Among 11 crystals of space group Pnma, one with a maximum zone-centre phonon frequency without LO shift of 239 cm⁻¹ is wanted, to within 50 cm⁻¹. The maximum zone-centre phonon frequency without LO shift is obtained for each candidate in turn with PBEsol, using VASP 6.6.1. For each candidate, the mean nearest-neighbour distance is already known from previous calculations and is tabulated below.

```
candidate,mean nearest-neighbour distance (Å)
PbH2,1.986
AlHO2,1.368
HfRuSi,2.539
Ba2Si,3.289
SrCO3,1.546
PtGe,2.487
HfNiSi,2.445
AlInTe2,2.755
LaSi,2.800
ThO2,2.331
NiB,1.947
```

The choice is guided by earlier results for crystals of space group Pnma: within that group, those with a larger mean nearest-neighbour distance mostly show a lower maximum zone-centre phonon frequency without LO shift. The search starts with NiB, which gives 790 cm⁻¹. Since the result exceeds the target, ThO2 is chosen next for its larger mean nearest-neighbour distance of 2.331 Å. Its value is 595 cm⁻¹. The value is too high. A crystal with a larger mean nearest-neighbour distance is taken next, HfRuSi (2.539 Å), and gives 410 cm⁻¹. A linear estimate based on the last two results puts the required mean nearest-neighbour distance at about 2.731 Å. The nearest candidate left is AlInTe2, with 2.755 Å, and the calculation gives 345 cm⁻¹. The last two results, taken on a straight line, point to a mean nearest-neighbour distance of about 3.107 Å. Of those still untried, Ba2Si (3.289 Å) lies closest, and it gives 216 cm⁻¹. The crystal sought has therefore been found, after five runs.